# Solving for biaxial strain in the (0001) plane: the density of ScAl2GaN4 (P3m1)

We look for the biaxial strain in the (0001) plane that brings the density of ScAl2GaN4 (P3m1) to 4.01 g/cm³ within 0.01 g/cm³, using PET-OMat-S in UPET 0.3.1. The set of possible settings consists of -1.5, -1, -0.5 and 0 % and nothing in between.

We begin with 0 %. The result is 3.92 g/cm³.

The current result is too low. We use the fact that stretching a crystal usually lowers its density and choose -0.5 % as the next setting. This run gives 3.95 g/cm³.

A linear estimate puts the target at about -1.50 %. The closest available setting is -1.5 %, which yields 4.00 g/cm³.

We accept this result, since it falls within the tolerance around the target 4.01 g/cm³. The search ends after three runs.